There are 15 crystals that contain sodium to choose from. We want one with a density of 6.9 g/cm³, give or take 0.1 g/cm³. We calculate one candidate at a time with r2SCAN in VASP. For each candidate, the mean atomic mass is known in advance. The values are listed here.

<table>
<tr><th>candidate</th><th>mean atomic mass (u)</th></tr>
<tr><td>NaBr (rock salt)</td><td>51.45</td></tr>
<tr><td>Na2Sn2O3 (R-3m)</td><td>47.34</td></tr>
<tr><td>NaHgSb (P4/nmm)</td><td>115.11</td></tr>
<tr><td>NaBr (CsCl type)</td><td>51.45</td></tr>
<tr><td>NaSi2 (P4_132)</td><td>26.39</td></tr>
<tr><td>Na2ZnSiO4 (C222_1)</td><td>25.43</td></tr>
<tr><td>Na3AgO (Pm-3m)</td><td>38.57</td></tr>
<tr><td>NaNO3 (R-3c)</td><td>17.00</td></tr>
<tr><td>Na3SbSe4 (I-43m)</td><td>63.33</td></tr>
<tr><td>NaIn2AgSe4 (I-4)</td><td>84.55</td></tr>
<tr><td>NaS (CsCl type)</td><td>27.52</td></tr>
<tr><td>NaHO (P2_1/m)</td><td>13.33</td></tr>
<tr><td>Na3YZnSe4 (P-43m)</td><td>59.90</td></tr>
<tr><td>NaTiO3 (P4mm)</td><td>23.77</td></tr>
<tr><td>NaLiY2Te4 (Cm)</td><td>89.77</td></tr>
</table>

Earlier results for crystals that contain sodium show a trend. Those with a higher mean atomic mass mostly have a higher density. I used this to choose the next candidate.

1. The first candidate is NaBr (rock salt). Its density comes out as 3.3 g/cm³.
2. That value is too low. We move to a higher mean atomic mass and take NaHgSb, whose mean atomic mass is 115.11 u. The result is 6.9 g/cm³.

This is within the tolerance. So this crystal is the one, found after two runs.